**Target volume per atom for MgZnO2 (P3m1): a search over the strain along [0001] under uniaxial stress**

I looked for the strain along [0001] under uniaxial stress at which the volume per atom of MgZnO2 (P3m1) reaches 11.935 Å³, within 0.010 Å³, by calculating it with PBEsol in SIESTA. Only -3, -2, -1 and 0 % can be used as settings.

At 0 %, the first calculation yields 11.964 Å³. At this point the result was too high. It is known that stretching a crystal usually gives it more volume, so the next run used -1 % and gave 11.916 Å³. No available setting meets the tolerance. The target of 11.935 Å³ lies between the results for -1 % and 0 %, which are neighbouring settings, but neither is close enough. The closer of the two is -1 %, with 11.916 Å³. A straight line between the two results reaches the target at about -0.6 %.